Which shear strain between [110] and [001] gives ZrNbN2 (P4/mmm) a maximum zone-centre phonon frequency without LO shift of 372 cm⁻¹, within 1 cm⁻¹? Runs with SevenNet-0 in SevenNet 0.13.0 settle it. The search is limited to 0, +1.12, +2.25 and +3.38 %, as runs at other settings are not possible.

A run at 0 % yields 367 cm⁻¹. Starting at the extreme setting left a value that is too low. Every remaining setting lies on one side. The next run uses +1.12 % and gives 369 cm⁻¹. Right direction, too short a step. The next run goes on to +3.38 % and gives 377 cm⁻¹. By a straight line through the last two points, the target lies at about +2.0 %. +2.25 % is the nearest setting and gives 373 cm⁻¹. The result lies within the tolerance, so no further run is needed.

For reference, the runs above are listed here in the order they were done.

| strain (%) | max. phonon at Γ, no LO shift (cm⁻¹) |
|---|---|
| 0 | 367 |
| 1.12 | 369 |
| 3.38 | 377 |
| 2.25 | 373 |